### Locating a target change in volume per atom for LiInCuS3 (Imm2) by scanning the pressure

At which pressure does LiInCuS3 (Imm2) attain a change in volume per atom of -8.7 %, within 0.3 %? PET-OMAD-S calculations in UPET 0.3.1 address this. Runs are available at 1.5, 3, 4.5 and 6 GPa and at no intermediate values.

Starting from 1.5 GPa, the result is -2.5 %. Here the first setting, taken from one end of the range, gave too high a result. Consequently, the search moves to 4.5 GPa, which gives -6.6 %. The linear estimate from the last two runs is about 6.0 GPa. At 6 GPa, nearest to it, the result is -8.5 %. Since this matches the target of -8.7 % within the tolerance, no further runs are needed.

All runs described above are listed below in the order in which they were performed.

| pressure (GPa) | change in volume (%) |
|---|---|
| 1.5 | -2.5 |
| 4.5 | -6.6 |
| 6 | -8.5 |